Using r2SCAN in VASP, we searched for the strain along [100] under uniaxial stress at which CaCu2O3 (Pmmn) has a transverse strain of 0.54 %, within 0.10 %. Only -3, -1.5, +1.5 and +3 % are available as settings for the runs.

We started at -3 %. This gives 1.06 %.

The current result is too high. Because a crystal that is stretched in one direction usually shrinks across it, the search moved to -1.5 %, which gave 0.55 %. This is within the tolerance, and the search ends.